This entry seeks the share of Fe replaced by Pd at which AlFe3 (Cu3Au type) has a maximum atomic spin moment of 2.61 μB. A deviation of 0.01 μB is accepted. The runs use r2SCAN in VASP. Each run must use one of the settings 0, 4.17, 8.33 and 16.67 %.

The first run, at 0 %, gives 2.54 μB. The first setting tried was the outermost one available. The value it produced was too low. Only one direction is left open. The next run uses 4.17 % and returns 2.61 μB. The result matches the target of 2.61 μB within the tolerance. The search stops after two runs.